Which of 10 crystals of space group Pmmm has a Debye temperature of 636 K, within 20 K? Candidates are calculated one at a time with PBEsol in VASP. From earlier runs, the mean nearest-neighbour distance of each candidate is as follows.

```json
[
  {"candidate": "Ag3Pt", "mean nearest-neighbour distance (Å)": 2.802},
  {"candidate": "ScHfB4", "mean nearest-neighbour distance (Å)": 2.036},
  {"candidate": "Sc2AlGaN4", "mean nearest-neighbour distance (Å)": 2.148},
  {"candidate": "Ru3W", "mean nearest-neighbour distance (Å)": 2.672},
  {"candidate": "Ta3Al5", "mean nearest-neighbour distance (Å)": 2.751},
  {"candidate": "TiTaAl2", "mean nearest-neighbour distance (Å)": 2.791},
  {"candidate": "Sc3InN4", "mean nearest-neighbour distance (Å)": 2.238},
  {"candidate": "Ti2AlCu", "mean nearest-neighbour distance (Å)": 2.605},
  {"candidate": "SrCaAsCl", "mean nearest-neighbour distance (Å)": 2.888},
  {"candidate": "YSc2InN4", "mean nearest-neighbour distance (Å)": 2.293}
]
```

Within crystals of space group Pmmm, earlier results mostly pair a larger mean nearest-neighbour distance with a lower Debye temperature. The selection follows this.

The search starts with Ru3W, whose Debye temperature comes out at 471 K. Too low. Next is YSc2InN4, which has a smaller mean nearest-neighbour distance (2.293 Å), giving 641 K. This is the crystal we were looking for, so the search stops here.